The film height of InBiTeSe2 (single layer) was calculated with GPAW at the revPBE+D3 level for several values of the biaxial strain in its plane, until a value of 7.01 Å was reached within 0.01 Å. Only the settings -1, -0.5, 0, +0.5 and +1 % could be sampled in the calculations.

The first calculation, performed at 0 %, yielded 6.97 Å.
A second run at +1 % was made to determine the direction, since the first value was too low. It yielded 6.90 Å.
The target is reached at about -0.57 % according to a straight line through the last two results. At -0.5 %, the closest available setting, 7.01 Å was found.
With this value, the target is reproduced within the tolerance, and the search was terminated.